One by one, 10 films with (11-20) faces that contain tin are calculated with PBE in Quantum ESPRESSO, with the goal of finding an electron affinity of 3.08 eV within 0.05 eV.

Earlier calculations provide the band gap for all of the candidates, summarised in the table that follows.

\begin{tabular}{lrrr}
\hline
candidate & crystal structure & film & band gap (eV) \\
\hline
CdSnTe3(11-20) & R3m & 8.8 Å & 0.75 \\
BeSnAs2(11-20) & R3m & 4.0 Å & 0.82 \\
SiSn2C(11-20) & P3m1 & 3.9 Å & 0.41 \\
Si3Sn(11-20) & R3m & 4.1 Å, H-capped & 2.02 \\
Si5Sn(11-20) & P3m1 & 4.0 Å, H-capped & 2.06 \\
Ge3Sn(11-20) & R3m & 4.2 Å, H-capped & 1.53 \\
Ge2SnTe3(11-20) & – & 13 Å, Sn at the surface & 0.20 \\
Si2GeSn(11-20) & P3m1 & 8.2 Å, H-capped & 1.40 \\
CdSnS3(11-20) & R-3 & 9.9 Å & 1.23 \\
ZrHfNi2Sn2(11-20) & R3m & 4.3 Å & 0.29 \\
\hline
\end{tabular}

Earlier results give a useful pointer here: among films with (11-20) faces that contain tin, those with a larger band gap tend, in most cases, to have a smaller electron affinity.

A first calculation on Ge3Sn(11-20) yields 3.43 eV. Being above the target, this result leads us to Si3Sn(11-20), which has a larger band gap of 2.02 eV. The calculation returns 3.07 eV. This crystal is therefore the one being looked for, and the search stops.